### Crystals that contain potassium screened for a given volume per atom

A volume per atom of 14.094 Å³, within 0.700 Å³, is looked for among 11 crystals that contain potassium. Candidates are calculated singly with LDA in Quantum ESPRESSO 7.5. The table below gives the known mean atomic mass of every candidate.

```
candidate                 mean atomic mass (u)
K2Se (antifluorite)                       52.4
KNbS3 (cubic perovskite)                  45.6
KNO3 (Pnma)                               20.2
KNbCuN2 (P-4m2)                           44.7
KNbO3 (P4mm)                              36.0
KNbO3 (R3m)                               36.0
K3Li5S4 (P-43m)                           23.4
K2O (antifluorite)                        31.4
KMo3Se3 (P6_3/m)                          80.6
Cs3KCl4 (Im-3m)                           72.5
K2AlInTe4 (I-42m)                         91.3
```

Previous calculations on crystals that contain potassium mostly show a larger volume per atom for those with a higher mean atomic mass. The search was guided accordingly.

A first calculation for K2O yields 19.517 Å³. The value lies above the target, and a candidate with a lower mean atomic mass is taken: KNO3 (20.2 u), which gives 13.812 Å³. The target of 14.094 Å³ is met within the tolerance, so this crystal is the one that was looked for.